Zr2HfTiO8 (C222): finding the right biaxial strain in the (001) plane for a target volume per atom

So for Zr2HfTiO8 (C222), we're looking for the biaxial strain in the (001) plane where the volume per atom comes out at 13.177 Å³, within 0.020 Å³. The runs are PBEsol, done in VASP 6.6.1. Runs are possible at -3, -2, -1 and 0 %. That's the full list.

The first run is at 0 %, and it gives 13.379 Å³.

Our value is too high. Because stretching a crystal usually gives it more volume, the next step is −1 %. It gives 13.274 Å³.

A linear estimate from the last two runs says about −1.9 %. Closest available is −2 %. It gives 13.165 Å³.

Close enough to 13.177 Å³. We can stop.